Tuning the density of In2CoCu (P-6m2) by pressure

The question is at which pressure the density of In2CoCu (P-6m2) reaches 8.8 g/cm³, within 0.1 g/cm³. We answer it with PET-OMat-S calculations in UPET. No settings other than 0, 3, 6, 9 and 12 GPa can be used for a run.

Run 1 is made at 12 GPa. Result: 9.5 g/cm³. Known from physics: pressure raises the density. With the current value too high, the search moves to 6 GPa and obtains 9.1 g/cm³.

Right direction, not far enough. A run at 3 GPa gives 8.8 g/cm³. That meets the target of 8.8 g/cm³: at 3 GPa the result is 8.8 g/cm³. The search took three runs.

Below, the runs described in this section are listed in the order in which they were done.

| pressure (GPa) | density (g/cm³) |
|---|---|
| 12 | 9.5 |
| 6 | 9.1 |
| 3 | 8.8 |